For Al2Ga2InSb5 (Cm), we searched for the share of Sb replaced by As at which the band gap equals 0.197 eV to within 0.004 eV, using PBE as implemented in VASP. The setting can take only the values 0, 60, 80 and 100 %, and no other values were available for the calculations.

Starting at 100 %, we obtain 0.553 eV.

Because the first run was made at an extreme setting and its value came out too high, the search can move in one direction only. With 80 %, the result is 0.266 eV.

The value approached the target without reaching it, so the next run is further along, at 0 %. This yields 0.197 eV.

With this, the target of 0.197 eV is met within the tolerance, and the search is finished after three runs.